### Selecting from crystals that contain sodium by their band gaps

The search concerns 10 crystals that contain sodium, and the goal is a band gap of 1.4 eV, within 0.2 eV. With PBEsol in the unnamed plane-wave code, the candidates are calculated one at a time.

For every candidate the mean nearest-neighbour distance is already known from earlier calculations. The table below collects these values.

| candidate | structure | mean nearest-neighbour distance (Å) |
|---|---|---|
| Na2Ag8Te3Se3 | Pmm2 | 2.776 |
| K3Na3Bi2 | P-6m2 | 3.387 |
| K2Na2I2O | I4/mmm | 2.583 |
| Na2Zn | I4/mcm | 2.933 |
| NaAlO2 | R-3m | 2.039 |
| NaYS2 | R-3m | 2.766 |
| NaPd | Fd-3m | 2.831 |
| Na2NiO2 | Immm | 2.048 |
| NaSb | zinc blende | 2.975 |
| Na4WMoO8 | F-43m | 1.953 |

For crystals that contain sodium, earlier results link a larger mean nearest-neighbour distance to a smaller band gap in most cases. The choice of the next candidate follows this rule.

A first calculation, for NaSb, yields a band gap of 0.0 eV.

This is too low, so a crystal with a smaller mean nearest-neighbour distance comes next: K2Na2I2O, with 2.583 Å. It gives 1.4 eV.

This crystal is the one sought, and the search ends after two runs.